**Which biaxial strain in the (001) plane puts the volume per atom of Ga3SbS4 (I4/mmm) where I want it**

Goal: a volume per atom of 18.755 Å³ for Ga3SbS4 (I4/mmm), within 0.050 Å³, by tuning the biaxial strain in the (001) plane. Calculations: r2SCAN in VASP. I can only run the calculations at -4.5, -3, -1.5 and 0 %.

I started at 0 % and got 19.748 Å³. The current value is too high, and stretching a crystal usually gives it more volume. That points me to −1.5 %, which came out at 19.391 Å³. By a straight line through the last two results, the target lies at about −4.2 %. I ran the nearest setting, −4.5 %, and got 18.742 Å³. This is within tolerance, so the search ends after three runs.